# Target volume per atom of PbBrF (PbFCl type) and the corresponding biaxial strain in the plane normal to [001]

Calculations with PBEsol in the unnamed code were used to find the biaxial strain in the plane normal to [001] at which PbBrF (PbFCl type) attains a volume per atom of 21.05 Å³, within 0.02 Å³. Results can be obtained at -2.4, 0, +0.75, +0.84, +1.16 and +1.89 %, and at no other settings.

A first run was made at +0.84 % and gave 21.00 Å³. The result up to this point was too low. This, together with the fact that stretching a crystal usually gives it more volume, led to +1.16 % being calculated next, and 21.05 Å³ was obtained. As this falls within the tolerance, no further settings were examined.